## Finding the biaxial strain in the (11-20) plane that gives MgZn3O4 (P3m1) a chosen mean nearest-neighbour distance

Our question concerns MgZn3O4 (P3m1): which biaxial strain in the (11-20) plane yields a mean nearest-neighbour distance of 1.976 Å within 0.001 Å? We proceed by running PBEsol calculations in VASP. Calculations are available only at -1, -0.5, 0, +0.5 and +1 %, so the answer has to be one of these settings.

We begin at +1 % and obtain 1.979 Å. +0.5 % is the next choice: the value is too high, and stretching a crystal usually moves its atoms apart. It yields 1.976 Å. The result is therefore acceptable and no further runs are needed.